## Tuning the mean nearest-neighbour distance of AlN (wurtzite) through the biaxial strain in the (10-10) plane

To see where the mean nearest-neighbour distance of AlN (wurtzite) comes to 1.8706 Å within 0.0010 Å, I varied the biaxial strain in the (10-10) plane and calculated each case with PBEsol in VASP 6.6.1. Of all the settings, only -3.6, -2.4, -1.2 and 0 % are open to me for runs.

The first calculation was at 0 %. It came out at 1.8915 Å. The last result was too high, and since stretching a crystal usually moves its atoms apart, -1.2 % was the sensible next setting. That run gave 1.8808 Å. From a linear estimate based on the last two results, the target should lie near -2.3 %. I ran the closest available setting, -2.4 %, and got 1.8709 Å. That falls within the tolerance, so I did not need further runs. It took three runs in all.